Goal: find the biaxial strain in the (001) plane at which the density of Ba3ZrTi2O9 (Pmm2) reaches 5.565 g/cm³, within 0.010 g/cm³. Calculated with SevenNet-0 in SevenNet. The available settings are 0, +1.2, +2.4 and +3.6 %. Nothing in between can be run.

First calculation at +2.4 % gives 5.642 g/cm³. Value too high at this point. Stretching a crystal usually lowers its density, so we try +3.6 % next. The run gives 5.565 g/cm³. The result is within the tolerance. The search is finished after two runs.